This search looks for the biaxial strain in the (001) plane that gives Pb2SeS (P4/nmm) an in-plane stress of 2.04 GPa, with a tolerance of 0.20 GPa. All runs use PBEsol in VASP. Runs are available only at -1.5, -0.75, +0.75 and +1.5 %.

The run at +0.75 % comes first and gives 1.11 GPa.

So far the value was too low. The next setting, +1.5 %, lies on the side indicated by the fact that more stretching needs more tensile stress. Its result was 2.11 GPa. The target of 2.04 GPa is met within the tolerance, and the search is complete.